## Finding a crystal with a chosen volume per atom among crystals that contain hydrogen

This search goes through 11 crystals that contain hydrogen to find one with a volume per atom of 28.56 Å³ within 0.90 Å³. The calculations use PBE in VASP, one crystal at a time.

For all candidates, the mean atomic mass is known in advance. The values are as follows.

```
candidate          mean atomic mass (u)
HS (Imm2)                         16.53
Zr4H (Im-3m)                      73.18
ZrH6 (Cmm2)                       13.90
CuH8 (C2/m)                        7.96
Hf2H3 (Pmmm)                      72.00
Rb3H (Cu3Au type)                 64.35
TiH2Cl (P4/mmm)                   21.33
CsH (CsCl type)                   66.96
Hg2H (F-43m)                     134.06
TaHBr2 (P4/nmm)                   85.44
DyGaH4 (F-43m)                    39.38
```

Since earlier results for crystals that contain hydrogen show that a higher mean atomic mass mostly goes with a larger volume per atom, the mean atomic mass serves as a guide in this search. For ZrH6, the first crystal calculated, the result is 13.39 Å³. To bring the value up, we go to a higher mean atomic mass. The candidate CsH, at 66.96 u, gives 28.62 Å³. The search is complete after two runs, with this crystal as the result.